For WO3 (P6/mmm), the pressure is varied until the volume per atom comes within 0.070 Å³ of 14.367 Å³, with each setting calculated in VASP 6.6.1 at the PBEsol level. No setting other than 0, 5, 10, 15 and 20 GPa can be used in a run.

At 20 GPa, a value of 13.722 Å³ is obtained in the first run. The value obtained so far is too low. Since pressure lowers the volume per atom, the next run is made with 15 GPa, which gives 14.019 Å³. The last two runs are joined by a straight line, which meets the target at roughly 9.1 GPa. A run at 10 GPa, the nearest available setting, yields 14.340 Å³. The search therefore ends, the target of 14.367 Å³ having been reached within the tolerance after three runs.